At which biaxial strain in the (10-10) plane does the strain normal to the plane of HfWN2 (P-6) reach −1.11 %, within 0.10 %? Calculations with LDA in SIESTA answer this. Runs can only be done at -1.6, -0.8, +0.8 and +1.6 %. Nothing in between is available.

The first run, at +0.8 %, gives −0.60 %. So far the result is too high. It is known that a crystal that is stretched in a plane usually gets thinner across it. This points to +1.6 % as the next setting, and it gives −1.17 %.

This lies within the tolerance, and the search ends. Linear interpolation between the runs places an exact −1.11 % near +1.516 %.